Target mean nearest-neighbour distance for Fe2TeO6 (P4_2/mnm): scan of thickness of a film with (001) faces

Sought: the thickness of a film with (001) faces at which Fe2TeO6 (P4_2/mnm) has a mean nearest-neighbour distance of 1.9584 Å, within 0.0010 Å. Calculations with PET-OMat-S in UPET. Calculations can be run at 4.5, 9, 13.4 and 17.9 Å and at no other settings.

At 9 Å: 1.9409 Å. The result is too low, but a single run does not give the direction. At 13.4 Å: 1.9564 Å. Moving further the same way, to 17.9 Å, gives 1.9588 Å. The search is complete after three runs, as this result lies within tolerance.